The aim is to find the biaxial strain in the (001) plane that brings the mean nearest-neighbour distance of CdPb2Te2Se (I4mm) to 3.026 Å, within 0.002 Å. This is done by a sequence of calculations with PBE in VASP. The settings open to calculation are restricted to 0, +1, +2 and +3 %.

The starting point is +3 %, for which 2.992 Å is found.

A value that is too low was obtained in the first run, which used the end point of the range of settings. The remaining settings all lie on one side of it, and +1 % is taken next. It gives 3.025 Å. This is within the tolerance, and the search ends.